The question is simple: for which biaxial strain in the (001) plane does the maximum zone-centre phonon frequency without LO shift of AlCo (CsCl type) come to 342.19 cm⁻¹, within a margin of 1.00 cm⁻¹? Calculations with PBE in GPAW supply the answer. The choice is limited, as the calculations can be carried out only at -2, -1, 0, +1 and +2 %.

At −1 %, the starting point, the result is 335.93 cm⁻¹.

So far the value is too low, and with a single run there is no telling which direction helps. At +1 %, the second run gives 321.40 cm⁻¹.

If the last two results are joined by a straight line, the target lies at about −1.9 %. The nearest setting available, −2 %, gives 341.95 cm⁻¹.

That is within the tolerance, so the search stops here.